At what biaxial strain in the (100) plane does the strain normal to the plane of Cu2SnS3 (Cc) reach 0.902 %, within 0.100 %? Calculations with PBE+D3 in SIESTA answer this. Only -1.6, -0.8, +0.8 and +1.6 % are open to calculation.

We start at −0.8 % and get 0.631 %. The result is too low, and a crystal that is stretched in a plane usually gets thinner across it. So −1.6 % is the next setting. It yields 1.285 %. Result of the search: no setting fits. 0.902 % sits between the values for the neighbours −1.6 % and −0.8 %, and both are too far off. The nearer is −0.8 %, at 0.631 %. Joining the two results by a straight line gives about −1.13 %.